The aim here is a mean nearest-neighbour distance of 2.1143 Å for ScInN2 (P-4m2), to within 0.0004 Å, by adjusting the biaxial strain in the (001) plane. Each trial is a calculation with SevenNet-l3i5+D3(BJ) in SevenNet 0.13.0. Only the following settings can be computed: -1, -0.5, 0, +0.5 and +1 %.

At -1 %, the starting point, the result is 2.1074 Å. It is known that stretching a crystal usually moves its atoms apart. Because the result obtained so far is too low, the next run uses 0 %, and it yields 2.1119 Å. Following a straight line through the latest two runs leads to roughly +0.53 %. At +0.5 %, the closest setting, the value is 2.1141 Å. That result lies within the tolerance, and the search ends here, after three runs.